Which of these 10 single layers has an electron affinity of 3.820 eV, give or take 0.070 eV? One candidate at a time, LDA calculations in GPAW 26.7.0 answer that. Before these runs, all structures were relaxed with PBEsol. Here is the band gap for each candidate, taken from earlier calculations:

```
candidate   band gap (eV)
PbO                  2.62
AlBAs2               1.39
SrBiTe2F             0.81
MnBi2Se4             0.45
Al2PN                1.00
AlBP2                1.71
As2Se2S              1.61
GeSnSb4Te8           0.52
BiSb3S6              0.62
NbRhS4               0.15
```

The choice is guided by a trend seen in earlier results for single layers: a larger band gap mostly goes with a smaller electron affinity.

Starting with As2Se2S, the result is 3.690 eV.

That is too low, so a crystal with a smaller band gap comes next: AlBAs2, whose band gap is 1.39 eV. It gives 3.805 eV.

Close enough: this is the crystal that was wanted.